Target: a lattice parameter a of 4.494 Å, within 0.040 Å. Candidates: 11 crystals of space group P-4m2. Method: AM05 in Quantum ESPRESSO, one candidate per run.

The mean atomic mass is known for every candidate. It is listed below.

| candidate | mean atomic mass (u) |
|---|---|
| NbAlO4 | 31 |
| In4As3P | 89 |
| Li2MnCoP2 | 32 |
| Al4As3P | 45 |
| Cd2TeSe | 108 |
| LaNbO4 | 49 |
| HfSiC2 | 58 |
| Ga4As3P | 67 |
| Zn2TeSe | 84 |
| YNbO4 | 41 |
| HfSnO4 | 60 |

The choice follows a trend from earlier results for crystals of space group P-4m2: where the mean atomic mass is higher, the lattice parameter a is mostly larger.

The first candidate is In4As3P. Its lattice parameter a comes out at 4.277 Å. Below the target, the search moves to a higher mean atomic mass and takes Cd2TeSe (108 u). This gives 4.479 Å. This is the crystal sought. In total, two runs were made.